Sought: a crystal, out of 13 crystals that contain oxygen, whose band gap is within 0.30 eV of 5.53 eV. Method: DSH. Program: VASP. One candidate per run. Lattice parameters and atomic positions come from an earlier relaxation with HSE06.

Each candidate is listed with its mean atomic mass, which is already known.

```
candidate           structure  mean atomic mass (u)
LiTaNbAgO6                 R3                  48.5
TiSiO4                  F-43m                  23.3
LaAlO3       cubic perovskite                  42.8
Sr2Cu2SeOF2              P4mm                  54.4
LaScO3                   R-3c                  46.4
LiNb2AgO6                  R3                  39.7
SiGe2SnO8                Immm                  35.0
Li6PIO5                 F-43m                  21.5
SiGeO4                  F-43m                  27.5
BiFeO3                    R3c                  62.6
LaInAu2O4                C2/m                  89.0
ZnSnO3                    R3c                  46.4
SiO2                 P6_3/mmc                  20.0
```

The selection uses a trend seen in earlier results for crystals that contain oxygen: a higher mean atomic mass mostly comes with a smaller band gap.

1. TiSiO4 is taken first. Result: 9.18 eV.
2. Too high. Moving to a higher mean atomic mass, LiTaNbAgO6 (48.5 u) is calculated next and gives 4.77 eV.
3. From the last two results, a linear estimate places the target at a mean atomic mass of about 44.2 u. The candidate nearest to this is LaAlO3, with a mean atomic mass of 42.8 u. It gives 5.74 eV.

With a deviation from 5.53 eV inside the tolerance, this crystal is the one sought.